Finding the strain along [100] under uniaxial stress that gives Ge3SnO8 (C2/m) a target minimum direct gap

At what strain along [100] under uniaxial stress does the minimum direct gap of Ge3SnO8 (C2/m) come to 3.191 eV, within 0.004 eV? To find out, we ran GLLB-SC calculations in GPAW 26.7.0 at several settings. Before these calculations, all structures were relaxed with r2SCAN. The settings open to us are -2, -1, 0, +1 and +2 %, and no runs are possible in between.

A first run at 0 % comes out at 3.219 eV.

This is too high, and a single run does not tell us which way to go, so a second run is made at +1 %. It gives 3.190 eV. This lies within the tolerance of the target, so the search ends here, after two runs.